To determine the shear strain between [11-20] and [1-100] at which Al3GaO6 (R3) attains a minimum direct gap of 4.71 eV, within 0.01 eV, a series of PBEsol calculations was carried out in ABINIT. Calculations are available only at 0, +1.5, +3 and +4.5 %, so the search is confined to these settings.

The value obtained at 0 %, the starting point, is 4.84 eV. With the first run placed at one end of the range of settings and its result too high, the remaining candidates all lay on one side, and the following run, at +3 %, gave 4.76 eV. According to a linear estimate from the last two runs, the target lies near +4.9 %. At +4.5 %, the nearest setting available, the calculation yields 4.71 eV. That result falls within the tolerance, which brought the search to an end.